At which thickness of a film with (10-10) faces does the band gap of CdS (wurtzite) reach 1.38 eV, within 0.03 eV? This section answers the question with PBE calculations in VASP. The set of allowed settings is limited to 3.6, 7.3, 10.9 and 14.6 Å.

We start at 10.9 Å. This gives 1.45 eV. The value is above the target. With only one run, the direction is not yet known, so we try 14.6 Å next, which gives 1.36 eV. This is within the tolerance, so the search ends after two runs.